The aim was to find which of 11 crystals that contain aluminium has a longitudinal speed of sound of 4.064 km/s to within 0.100 km/s. Candidates were calculated one after another with SevenNet at the SevenNet-0 level. Below, the mean nearest-neighbour distance known from earlier calculations is tabulated for each of the candidates.

| candidate | structure | mean nearest-neighbour distance (Å) |
|---|---|---|
| Al2Ga3InN6 | P3m1 | 1.9509 |
| AlGaSbAs | R3m | 2.5294 |
| Al2In2BiAs3 | R3m | 2.5873 |
| La3TiAl2O9 | Cmmm | 2.0522 |
| Al2CoPtRu2 | P4mm | 2.5122 |
| CaAl2SnO6 | R-3 | 1.9628 |
| ScAlO3 | R32 | 1.9721 |
| Al8SbP7 | Cm | 2.3866 |
| GdY3Al4O12 | Pm | 1.9943 |
| BaHfAl2O6 | P4/mmm | 2.0084 |
| Al2In3P5 | Imm2 | 2.4457 |

Among crystals that contain aluminium, a larger mean nearest-neighbour distance has been found in earlier results to go mostly with a lower longitudinal speed of sound, and the selection was guided accordingly. The calculation for La3TiAl2O9, chosen as the first candidate, yielded 6.591 km/s. The value being above the target, the next candidate was Al2CoPtRu2, which has a larger mean nearest-neighbour distance (2.5122 Å). It gave 4.936 km/s. A crystal with a larger mean nearest-neighbour distance was required, since the result was too high. For Al2In2BiAs3, with 2.5873 Å, the calculation yielded 3.590 km/s. Fitting a straight line to the last two results pointed to a mean nearest-neighbour distance of about 2.5609 Å. Next was AlGaSbAs, with 2.5294 Å, the nearest available. Result: 4.103 km/s. Since this result lies within the tolerance, the search was concluded with this crystal.